Problem: from 11 crystals of four elements, find a crystal with an effective electron mass of 0.43 mₑ (tolerance 0.01 mₑ). The effective electron mass is computed with vdW-DF in SIESTA 5.4.2 for one candidate at a time. Structural relaxation preceded the calculations and was done with PBE.

For each candidate, the table lists the minimum direct gap obtained in earlier calculations.

| candidate | minimum direct gap (eV) |
|---|---|
| Sr2ZrSnO6 (Amm2) | 2.67 |
| NaAgGeO3 (Pmm2) | 0.75 |
| MgCdGe2O6 (R3) | 2.44 |
| Sc2AlIn3N6 (P2/m) | 0.99 |
| Sr2ZrHfO6 (Amm2) | 3.94 |
| ZrSn2Pb3O9 (Pmm2) | 1.68 |
| Zn3Ge3P4Cl4 (Imm2) | 0.43 |
| Ge2SnTe2Se (P3m1) | 0.68 |
| SnPb4SeS4 (I4mm) | 0.55 |
| LiTa2AgO6 (Cmmm) | 1.70 |
| LiTa2HO6 (R3) | 3.66 |

Earlier results for crystals of four elements show that those with a larger minimum direct gap mostly have a larger effective electron mass. This guides the choice of candidates. First, Zn3Ge3P4Cl4 is calculated, with an effective electron mass of 0.34 mₑ. Since the value falls short of the target, we turn to a crystal with a larger minimum direct gap, NaAgGeO3 (0.75 eV). Its result is 0.33 mₑ. Against the rule of thumb, NaAgGeO3 lies further from the target than the previous candidate. Factors other than the minimum direct gap also play a part. The search continues. A candidate with a larger minimum direct gap should bring the value up. The next one is Sc2AlIn3N6, whose minimum direct gap is 0.99 eV, and it gives 0.12 mₑ. With Sc2AlIn3N6, the value went in the wrong direction. The minimum direct gap evidently does not decide the result on its own, and the search goes on. Since the value falls short of the target, we turn to a crystal with a larger minimum direct gap, LiTa2AgO6 (1.70 eV). Its result is 0.43 mₑ. The search ends here after four runs: this crystal meets the target.